Matching a set band gap within films that contain lithium

The search covers 11 films that contain lithium and seeks a band gap of 4.4 eV, within 0.1 eV, using PBEsol in VASP 6.6.1 for one candidate after another. The following table gives the mean nearest-neighbour distance of each candidate from earlier calculations.

| candidate | crystal structure | film | mean nearest-neighbour distance (Å) |
|---|---|---|---|
| Li2O(111) | antifluorite | 15.9 Å | 1.983 |
| CaLi2SiO4(100) | I-42m | 7.6 Å | 1.789 |
| Li2S(110) | antifluorite | 16.0 Å | 2.418 |
| Li2SnPb(110) | Heusler | 9.9 Å | 2.993 |
| LiCdPtSn(110) | F-43m | 9.2 Å | 2.754 |
| Li2SiO3(110) | Cmc2_1 | 9.3 Å | 1.702 |
| LiScTe4(001) | P2_1/c | 13.9 Å | 2.802 |
| Li2Pt(11-20) | P6/mmm | 8.3 Å | 2.451 |
| LiMoC2(11-20) | R-3m | 6.1 Å | 1.978 |
| Li2PtF6(001) | P4_2/mnm | 18.3 Å | 1.948 |
| Li2CdGe2Sn(11-20) | R3m | 6.7 Å | 2.690 |

The search relies on a trend from earlier results for films that contain lithium: where the mean nearest-neighbour distance is larger, the band gap is mostly smaller.

1. Li2Pt(11-20) comes first and gives 0.0 eV.
2. The result falls short of the target. The search moves to a smaller mean nearest-neighbour distance and takes Li2SiO3(110) (1.702 Å), which gives 4.4 eV.

This crystal is the one the search looks for, so the search stops here.